Finding the biaxial strain in the (100) plane that gives Fe2Ni9Pt (P4/mmm) the wanted mean nearest-neighbour distance

Question: which biaxial strain in the (100) plane brings the mean nearest-neighbour distance of Fe2Ni9Pt (P4/mmm) to 2.495 Å, within 0.001 Å? We use MACE-MPA-0 calculations in MACE 0.3.16 to find out. Pick the setting from this list: 0, +1.5, +3 and +4.5 %. Other values cannot be run.

Run 1 is at 0 %. We get 2.505 Å. Our first run took an end setting. The value came out too high. So we can only move in one direction. We try +3 % and get 2.499 Å. A straight line through the last two runs reaches the target at about +5.0 %. The nearest available setting is +4.5 %. It gives 2.495 Å. We are close enough to 2.495 Å now, so we stop. In total we made three runs.